# Selecting a crystal by Debye temperature among crystals with the rock-salt structure

Target: a Debye temperature of 911.64 K within 30.00 K. Candidates: 10 crystals with the rock-salt structure. Calculations: PBE, the unnamed code, one at a time. Candidates and their known mean atomic mass:

| candidate | mean atomic mass (u) |
|---|---|
| BaSe | 108 |
| SnP | 75 |
| VN | 32 |
| TiC | 30 |
| EuO | 84 |
| SnTe | 123 |
| MgO | 20 |
| InP | 73 |
| BaS | 85 |
| NbC | 52 |

Earlier results for crystals with the rock-salt structure show that those with a higher mean atomic mass mostly have a lower Debye temperature. This guides the choice among the candidates.

The first candidate is VN. Its Debye temperature: 828.65 K. Since the last result is too low, the next candidate has a lower mean atomic mass: MgO, at 20 u, giving 895.99 K. This crystal is the one sought, and the search ends.